The question here is which of 13 crystals that contain germanium has a minimum optical phonon frequency of 74 cm⁻¹, within 5 cm⁻¹, with the minimum optical phonon frequency calculated for one candidate at a time at the PET-OMat-S level in UPET 0.3.1. Previous calculations have established the bulk modulus for each candidate, and the table that follows gathers these results.

| candidate | structure | bulk modulus (GPa) |
|---|---|---|
| Ni2PdRuGe4 | Pm | 135.90 |
| Co4Ni4Si3Ge | Pm | 199.89 |
| CaSiGe | R3m | 53.08 |
| Ge2SnTe2Se | Cm | 29.33 |
| CuPtGe2 | Pnnm | 124.57 |
| Co4GeSn | Pmc2_1 | 163.69 |
| AlGeP | P3m1 | 72.27 |
| Co2Pt2SiGe3 | Pm | 154.56 |
| Si4Ge5Sn | R3m | 64.01 |
| Si4GeC5 | I-4 | 197.30 |
| Cr3Mo3Ge2 | R32 | 237.67 |
| Si2Ge3SnN8 | Imm2 | 221.09 |
| GeO2 | Pa-3 | 231.05 |

Among crystals that contain germanium, earlier results indicate that a higher bulk modulus mostly goes together with a higher minimum optical phonon frequency, which served as a guide in selecting the next candidate. Calculated first, Co4Ni4Si3Ge has a minimum optical phonon frequency of 118 cm⁻¹. The value lies above the target, which points to a candidate whose bulk modulus is lower. For Co2Pt2SiGe3, with 154.56 GPa, the result is 75 cm⁻¹. As this result meets the target within the tolerance, this crystal is the one being looked for, and the search was complete after two runs.